Locating the biaxial strain in the (0001) plane at which NaLi5P2 (P3m1) reaches a set minimum direct gap

The aim is to find the biaxial strain in the (0001) plane at which NaLi5P2 (P3m1) has a minimum direct gap of 1.54 eV, to within 0.01 eV. Calculations use PBEsol in VASP. Runs are possible only at -2, -1, 0, +1 and +2 %, so the answer is limited to these settings.

Starting from 0 %, the calculation returns 1.63 eV. Too high, but a single run does not tell us the direction. At -2 % the result is 1.43 eV. A linear estimate from the last two runs puts the target near -0.9 %. We run at -1 %, the closest available setting, and obtain 1.55 eV. This is within the tolerance, so the search stops here.